# Finding a crystal with a chosen minimum optical phonon frequency among crystals of space group P3m1

Out of 11 crystals of space group P3m1, I looked for one with a minimum optical phonon frequency of 64.71 cm⁻¹, within 3.00 cm⁻¹. Each candidate was calculated in turn using MACE-MPA-0 in MACE.

The bulk modulus of each candidate is already known from earlier calculations and is listed in the table below.

```json
[
  {"candidate": "Ti2TaSiC2", "bulk modulus (GPa)": 212.22},
  {"candidate": "MgZn8CdO10", "bulk modulus (GPa)": 121.60},
  {"candidate": "Cd4Te2SeS", "bulk modulus (GPa)": 37.79},
  {"candidate": "Al2GaSbP2", "bulk modulus (GPa)": 73.95},
  {"candidate": "Hg6SeS5", "bulk modulus (GPa)": 46.23},
  {"candidate": "AlIn5Pd3", "bulk modulus (GPa)": 71.77},
  {"candidate": "Mg2HgSeS2", "bulk modulus (GPa)": 49.43},
  {"candidate": "NaLiNbO2", "bulk modulus (GPa)": 78.74},
  {"candidate": "NiPdSi", "bulk modulus (GPa)": 141.19},
  {"candidate": "SiGe", "bulk modulus (GPa)": 78.60},
  {"candidate": "Ga6As3P2N", "bulk modulus (GPa)": 73.68}
]
```

The choice of candidates was guided by earlier results for crystals of space group P3m1, in which a higher bulk modulus is mostly accompanied by a higher minimum optical phonon frequency.

For the first candidate, Cd4Te2SeS, the minimum optical phonon frequency is 23.06 cm⁻¹.

As this is too low, a crystal with a higher bulk modulus was needed, and MgZn8CdO10, at 121.60 GPa, gives 27.68 cm⁻¹.

Since the result is too low, I moved to Ti2TaSiC2, whose bulk modulus is higher at 212.22 GPa, and this gives 63.70 cm⁻¹.

This lies close enough to the target of 64.71 cm⁻¹, so the search ended with this crystal after three runs.